### Which biaxial strain in the (001) plane gives InP (zinc blende) the wanted mean nearest-neighbour distance?

For InP (zinc blende), the task is to find the biaxial strain in the (001) plane at which the mean nearest-neighbour distance comes to 2.5605 Å, give or take 0.0010 Å. The runs were done with PBEsol in VASP. Keep in mind that we can only run the calculations at -1, 0, +1 and +2 %, so the answer has to be one of those settings.

The first run, at 0 %, gives 2.5457 Å. The current result is too low, and stretching a crystal usually moves its atoms apart. Putting those two together, the next setting to try was +2 %. It gave 2.5609 Å.

That is within the tolerance, so the search stops here. By interpolation between the runs, the setting for exactly 2.5605 Å is about +1.95 %.